Among 13 crystals that contain sulfur, we looked for a crystal whose band gap came to 1.734 eV, to within 0.090 eV, running HSE06@PBE in GPAW 26.7.0 for one candidate at a time. The geometries came from an earlier relaxation with LDA.

What we knew going in was the mean atomic mass of each candidate, shown below.

| candidate | structure | mean atomic mass (u) |
|---|---|---|
| K2SnBi2S6 | P-31m | 73.4 |
| NaAg2PS4 | P-42_1m | 49.7 |
| HfSnS3 | Pnma | 78.7 |
| Zn2SeS | P3m1 | 60.4 |
| NaLi3S2 | Fd-3m | 18.0 |
| Cd8Se7S | Pm | 92.8 |
| Mg2ZrSnS2O4 | I4/m | 38.7 |
| ZrSO | P2_13 | 46.4 |
| Ga2S3 | Cc | 47.1 |
| ZnS | P6_3mc | 48.7 |
| MgSnSeS | R3m | 63.5 |
| ZnAg2GeS4 | I-4 | 60.2 |
| Ag3AuS2 | R32 | 97.5 |

Among crystals that contain sulfur, earlier results showed a higher mean atomic mass mostly going with a smaller band gap, and that guided which candidate we picked.

The first candidate was NaLi3S2, and its band gap came out as 4.404 eV. To bring the value down, the next pick had a higher mean atomic mass. It was K2SnBi2S6, whose mean atomic mass was 73.4 u, and the result was 1.742 eV. That matched 1.734 eV, which made this the crystal we had been after.